The question for BP (wurtzite) is at which thickness of a film with (10-10) faces its band gap reaches 1.75 eV, within 0.02 eV. We answer it with HSE06@PBE calculations in GPAW 26.7.0. We did not relax the structures with the same method. They had been relaxed with PBE before these calculations. Only the settings 5.5, 8.3, 11.1 and 13.8 Å are available for runs.

A first run at 8.3 Å yields 1.49 eV. The value is below the target. With only one point we cannot yet see the direction, so the next run was at 5.5 Å, giving 1.74 eV. This lies close enough to the target value of 1.75 eV, so no further runs are needed.